The question was which of 13 crystals with the zinc-blende structure had a mean nearest-neighbour distance of 2.6293 Å, within 0.0400 Å. It was answered by GFN1-xTB calculations in tblite, one candidate after another. Each candidate's mean atomic mass was known beforehand, as listed here.

| candidate | mean atomic mass (u) |
|---|---|
| TiC | 29.94 |
| InP | 72.90 |
| GaAs | 72.32 |
| BP | 20.89 |
| InAs | 94.87 |
| CuI | 95.22 |
| BAs | 42.87 |
| GeSn | 95.67 |
| CuBr | 71.72 |
| AgI | 117.39 |
| BiSe | 143.98 |
| BeSe | 43.99 |
| BeTe | 68.31 |

Among crystals with the zinc-blende structure, a higher mean atomic mass mostly went with a larger mean nearest-neighbour distance in earlier results, and the search made use of this. First, BiSe was calculated, giving 2.9137 Å. Since the value was too high, AgI was calculated next, as its mean atomic mass of 117.39 u was lower. The result was 2.8587 Å. The value exceeded the target, so the search moved to a lower mean atomic mass, taking CuI (95.22 u). It gave 2.6814 Å. A straight line through the last two results put the target at a mean atomic mass of about 88.71 u. Of the crystals left, InAs came nearest (94.87 u), and it gave 2.6347 Å. This crystal satisfied the target within the tolerance, and no further candidates were checked.